For TiMoN (I4_1md), the strain along [110] under uniaxial stress is sought at which the volume per atom equals 11.98 Å³ to within 0.01 Å³. The calculations use r2SCAN in VASP. The available settings are limited to -1, 0, +1 and +2 %, and no runs can be made at other values.

The search begins at 0 %, with a result of 12.01 Å³.

As stretching a crystal usually gives it more volume, and the present result is too high, the setting −1 % lies on the appropriate side. Its run gives 11.98 Å³.

This agrees with the target of 11.98 Å³ within the tolerance. The search stops.